At which share of F replaced by Cl does the lattice parameter a of BaF2 (fluorite) reach 6.8868 Å, to within 0.0500 Å? Calculations with PBEsol in VASP answer this. The available settings are 0, 25, 62.5, 75 and 100 %, and no others.

Starting at 100 %, the value comes out at 7.2233 Å. 62.5 % comes next and gives 6.9063 Å. The opening run, made at the end of the range, came out too high, which left only one direction to search. That meets the target of 6.8868 Å within the tolerance, so no further runs are needed.